### Target volume per atom for HfTaNbC3 (P3m1): search over strain along [0001] under uniaxial stress

For HfTaNbC3 (P3m1), the strain along [0001] under uniaxial stress is varied until the volume per atom comes to 11.503 Å³ within 0.010 Å³. Runs use MACE with MACE-MPA-0. Calculations can be run at -3, -2, -1 and 0 % and at no other settings.

The search starts at 0 % with a result of 11.636 Å³. It is known that stretching a crystal usually gives it more volume. As the value so far is too high, −2 % is chosen next and yields 11.532 Å³. The last two runs give a linear estimate of about −2.6 %, so the next run is at −3 %, the nearest available setting. It gives 11.482 Å³. The results for −3 % and −2 % bracket 11.503 Å³, and no setting lies between them. Both miss the tolerance. −3 % is the closer, at 11.482 Å³. A straight line through the two results crosses the target at about −2.6 %.